# PtGe (Pnma): lattice parameter c controlled by share of Pt replaced by Pd

This entry determines the share of Pt replaced by Pd at which the lattice parameter c of PtGe (Pnma) reaches 6.20 Å, within 0.01 Å, using PBEsol calculations in GPAW. The data cover the settings 0, 25, 50, 75 and 100 % and no others.

At 50 %, the starting point, the result is 6.14 Å. Since one run cannot show the direction, a second is made at 100 % after this low value. It returns 6.20 Å. Here the result is close enough to 6.20 Å to fall within the tolerance, which ends the search.